We determine, with PET-MAD-S 1.6 calculations in UPET 0.3.1, the strain along [001] under uniaxial stress that brings the volume per atom of Pd2TeSeS2 (Pc) to 23.711 Å³ within 0.030 Å³. Calculations are available only at 0, +1.2, +2.4 and +3.6 %.

At 0 %, the first run yields 23.038 Å³.
The value so far is too low. Since stretching a crystal usually gives it more volume, the next setting is +1.2 %, which gives 23.293 Å³.
Drawing a straight line through the last two results gives about +3.2 % for the target. We use +3.6 %, the nearest available setting, and obtain 23.731 Å³.
At +3.6 %, with 23.731 Å³, the result lies within the tolerance, and the search ends after three runs.